Task: find, among 12 crystals that contain manganese, a crystal whose formation energy is 0.388 eV/atom (tolerance 0.070 eV/atom). Method: PBEsol, program: VASP 6.6.1, one candidate per run.

For each candidate, the mean nearest-neighbour distance is already available from previous calculations:

```
candidate	structure	mean nearest-neighbour distance (Å)
MnFe2Ni5Pt4	Pmm2	2.536
Mn2CdPtSb2	Cm	2.660
TiMnAl2O6	R3	1.894
Mn2SiTeO7	Cm	1.813
MnFe2Ni2Pt3	Cmmm	2.588
Mn2CoNi	P4/mmm	2.458
Mn2CdSiO6	P-3m1	1.884
Mn3Si	Cu3Au type	2.502
MnFe2Co2Ni7	P-4m2	2.443
MnInNiCu	P4/mmm	2.601
MnFeB	P4/nbm	2.098
MnGa2Si	Heusler	2.705
```

The choice is guided by earlier results for crystals that contain manganese: in these, a larger mean nearest-neighbour distance mostly comes with a higher formation energy.

First candidate: MnFe2Ni2Pt3, with −0.138 eV/atom.

Since the value is below the target, we move to a larger mean nearest-neighbour distance and take MnGa2Si, whose mean nearest-neighbour distance is 2.705 Å. The result is 0.339 eV/atom.

The result is within the tolerance, so this is the crystal that was looked for.